The question was at which biaxial strain in the (0001) plane the density of C (P6_3/mmc) reached 2.41 g/cm³, within 0.01 g/cm³. We answered it with LDA calculations in SIESTA. The answer had to come from runs at -1, -0.5, 0, +0.5 and +1 %. Those were the only settings allowed.

The first run was at 0 %. It gave 2.39 g/cm³. Stretching a crystal usually lowers its density. The value so far was too low, so this fixed the side to search. We ran -0.5 % and obtained 2.42 g/cm³.

That fell within the tolerance. No further run was needed. An interpolation between the runs placed exactly 2.41 g/cm³ at about -0.333 %.